At which biaxial strain in the (001) plane does the maximum atomic spin moment of ZrHfCr2N4 (Cmmm) come to 2.57 μB, within 0.01 μB? Calculations with WC, run in FLEUR MaX-R8.1, are used to find out. The crystal structures were relaxed beforehand with PBE. Runs can be carried out at -4.5, -3, -1.5 and 0 %, and nowhere in between.

The first run, at 0 %, gives 2.64 μB. A value above the target from the first run, taken at an end of the range, leaves only one direction open. Next in that direction is -3 %, with a result of 2.50 μB. On a linear estimate from the two latest runs, the target lies near -1.5 %. The nearest setting is -1.5 %, giving 2.57 μB. As this is within the tolerance around the target, the search ends.